We searched 11 films that contain germanium for a surface energy of 1.735 J/m² (within 0.050 J/m²). The surface energy of each candidate was computed in turn with SevenNet-l3i5+D3(BJ) in SevenNet. We start from the mean nearest-neighbour distance values of the candidates, which earlier calculations have already provided.

```
candidate,crystal structure,film,mean nearest-neighbour distance (Å)
LaTaSiGeO8(100),I-4m2,6.9 Å,1.787
HfGeO4(001),I4_1/a,7.9 Å,1.844
SiGeN2O(010),Cm,9.0 Å,1.695
GeSnO4(100),P-42_1m,7.0 Å,1.907
SiGeO4(001),P2_1/c,7.0 Å,1.708
Al2SiGeO7(010),Cm,7.8 Å,1.728
CsGeCl3(11-20),R3m,3.9 Å,2.616
Ti2GeSnO8(001),Immm,9.8 Å,1.900
Ge3N4(0001),P6_3/m,6.2 Å,1.789
GeO2(110),rutile,15.9 Å,1.871
MgGeO3(100),C2/m,10.7 Å,1.873
```

In earlier results for films that contain germanium, candidates with a larger mean nearest-neighbour distance mostly had a lower surface energy, so we let the mean nearest-neighbour distance steer the search.

The first candidate is MgGeO3(100), with a surface energy of 1.017 J/m². The value lies below the target, so we move to SiGeN2O(010), whose smaller mean nearest-neighbour distance of 1.695 Å should help. It gives 2.162 J/m². Drawing a straight line through the last two points, we expect the target at a mean nearest-neighbour distance of roughly 1.761 Å. LaTaSiGeO8(100), at 1.787 Å, is the nearest of those remaining and gives 0.848 J/m². From a linear estimate based on the last two results, the target corresponds to a mean nearest-neighbour distance near 1.725 Å. The closest remaining candidate is Al2SiGeO7(010) (1.728 Å), which yields 1.759 J/m². With 1.759 J/m², Al2SiGeO7(010) lies close enough to 1.735 J/m², and the search ends after four runs.